Candidates from 12 films that contain tellurium are calculated one by one with LDA in GPAW 26.7.0 until one has an ionisation energy of 4.6 eV within 0.1 eV.

The band gap of each candidate, known from earlier calculations, is listed below.

```
candidate         crystal structure                    film  band gap (eV)
Cs2TeCl6(111)                 Fm-3m                  17.4 Å            2.4
Sb4Te3Se3(010)                   Cm                   4.1 Å            1.2
Zn2TeSe(11-20)                 P3m1                   6.1 Å            2.1
Cd3Te2S(10-10)                    –  12 Å, S at the surface            0.9
BiSb3Te4S2(010)                  Cm                   8.3 Å            0.8
Hg3TeS2(11-20)                 P3m1                   6.4 Å            0.8
ScIn3Te2S2(100)                   –   8 Å, S at the surface            0.9
GaAuTe2(11-20)                 P3m1                   6.6 Å            0.4
Sc2GeTe2Se2(100)               Imm2                   5.6 Å            0.5
Pt2TeSeS2(010)                   Cm                   3.8 Å            0.4
Cd2TeS(11-20)                  P3m1                   6.5 Å            1.7
Sc2GeTe3Se(010)                Imm2                   8.6 Å            0.2
```

Since earlier results for films that contain tellurium show that a larger band gap mostly goes with a higher ionisation energy, the choice follows this trend.

1. For the first candidate, Zn2TeSe(11-20), the ionisation energy is 5.8 eV.
2. Being too high, the result calls for a smaller band gap. GaAuTe2(11-20), with 0.4 eV, gives 5.3 eV.
3. The value exceeds the target, so Sc2GeTe3Se(010), with a smaller band gap of 0.2 eV, comes next and gives 4.6 eV.

This result is within tolerance of the target, so this is the crystal sought.